## Mean nearest-neighbour distance of Ga2AsP (R3m) as a function of biaxial strain in the (11-20) plane

Task: find the biaxial strain in the (11-20) plane at which Ga2AsP (R3m) has a mean nearest-neighbour distance of 2.3975 Å, give or take 0.0020 Å. Each run uses PBEsol in the unnamed code. Calculations can be run at -1.5, -0.75, 0, +0.75 and +1.5 %, and at no other setting.

To begin, we take +0.75 %. This yields 2.3879 Å. The result so far is too low. Physics gives a guide here: stretching a crystal usually moves its atoms apart. Following it, we choose +1.5 % and obtain 2.3966 Å. The target is met, so the search finishes.